Adjustment of biaxial strain in the (001) plane to reach the required volume per atom of Fe2Ni8PdPt (P2/m)

Calculations with EAM in LAMMPS were run to find the biaxial strain in the (001) plane that brought the volume per atom of Fe2Ni8PdPt (P2/m) to 11.633 Å³ within 0.020 Å³. The calculations could be set up at 0, +1, +2 and +3 % and at no other settings.

The first run, at 0 %, gave 11.489 Å³. Because stretching a crystal usually gives it more volume, and because the value so far was too low, the search continued with +2 %. This run gave 11.779 Å³. A straight-line estimate through the last two results gave roughly +1.0 %. Rounded to the nearest available setting, +1 %, this yielded 11.629 Å³. The result met the target of 11.633 Å³ within the tolerance, so no further runs were made.